This section reports on a search for the strain along [1-100] under uniaxial stress at which ZrTiVN3 (P3m1) attains a transverse strain of -0.448 %, with a tolerance of 0.040 %. All runs use PBEsol in Quantum ESPRESSO. It should be noted that results can be obtained only at -1.6, -0.8, +0.8 and +1.6 %.

The initial run was made at -1.6 % and produced 0.437 %. It is established that a crystal that is stretched in one direction usually shrinks across it. Given that the value so far is too high, the next setting to examine is -0.8 %, and its result is 0.216 %. A linear estimate from the last two results places the target at about +1.60 %. The run was made at +1.6 %, the closest setting available, and yielded -0.427 %. This lies within the tolerance of the target, and the search is concluded after three runs.

All of the runs discussed in this section are collected below in chronological order.

| strain (%) | transverse strain (%) |
|---|---|
| -1.6 | 0.437 |
| -0.8 | 0.216 |
| 1.6 | -0.427 |